For HfWO4 (Cmmm), the biaxial strain in the (001) plane is sought at which the volume per atom comes to 12.03 Å³, with a tolerance of 0.02 Å³. The runs are PBE calculations performed in Quantum ESPRESSO. Calculations can be carried out only at -2.4, -1.2, 0, +1.2 and +2.4 %.

The initial run is made at 0 % and yields 12.20 Å³. The current value is too high. It is known that stretching a crystal usually gives it more volume. The search therefore moves to −1.2 %, which yields 12.08 Å³.

The change was in the right direction but insufficient, so the next run is made further on, at −2.4 %. It yields 11.96 Å³. The target, 12.03 Å³, lies between the results for −2.4 % and −1.2 %, which are neighbouring settings, but neither result is within the tolerance. The closest is −1.2 %, with 12.08 Å³. A linear interpolation between the two results reaches the target at about −1.7 %.

For reference, the runs described above are tabulated below in the sequence in which they were carried out.

```
strain (%),volume per atom (Å³)
0,12.20
-1.2,12.08
-2.4,11.96
```